We search 12 crystals of space group P4/mmm that contain bromine for a Young's modulus of 15.25 GPa, within 2.00 GPa. Each candidate is calculated in turn with PET-OMAD-S in UPET.

The table below lists the mean nearest-neighbour distance of each candidate from earlier calculations.

```
candidate   mean nearest-neighbour distance (Å)
CsKBr2                                     3.47
LuBi2BrO4                                  2.39
CsCdIBr2                                   3.02
Tl3I2Br                                    3.50
Cs2CuAsBr6                                 2.84
Cs2AuPBr6                                  2.81
Sr2CuCBr                                   2.50
Sr2AgCBr                                   2.59
CsPbBrCl2                                  3.07
La2GaBiBr3                                 2.97
Na2IBr                                     3.09
CsSnBrCl2                                  3.01
```

For crystals of space group P4/mmm that contain bromine, a larger mean nearest-neighbour distance mostly goes with a lower Young's modulus. The choice of candidate follows this. A first calculation on La2GaBiBr3 gives 41.34 GPa. To bring the value down, a crystal with a larger mean nearest-neighbour distance is chosen. This is CsKBr2 (3.47 Å), which gives 16.16 GPa. This crystal matches the target. No further candidates are needed.